Among 8 crystals that contain hafnium, one with a transverse speed of sound of 3.07 km/s, within 0.03 km/s, is sought. The transverse speed of sound is calculated for one candidate after another with rSCAN in VASP. For every candidate, the mean atomic mass is already available, as listed below.

| candidate | structure | mean atomic mass (u) |
|---|---|---|
| HfPtGe | half-Heusler | 148.73 |
| HfRu | CsCl type | 139.78 |
| HfPt | CsCl type | 186.79 |
| HfPtSi | half-Heusler | 133.89 |
| HfN | rock salt | 96.25 |
| HfSiC2 | P3m1 | 57.65 |
| HfNF | half-Heusler | 70.50 |
| HfPbO3 | cubic perovskite | 86.74 |

Among crystals that contain hafnium, a lower transverse speed of sound is mostly seen where the mean atomic mass is higher, according to earlier results. This guides the selection.

As the first candidate, HfPt is calculated, and its transverse speed of sound comes out as 1.44 km/s. The result falls short of the target, and a candidate with a lower mean atomic mass is therefore chosen, namely HfNF (70.50 u). It yields 3.03 km/s. From a linear estimate through the last two results, the target corresponds to a mean atomic mass of about 67.57 u. The closest remaining candidate is HfSiC2, with 57.65 u, which yields 3.09 km/s. A value of 3.09 km/s is obtained for HfSiC2, which meets the target. In total, three runs were made.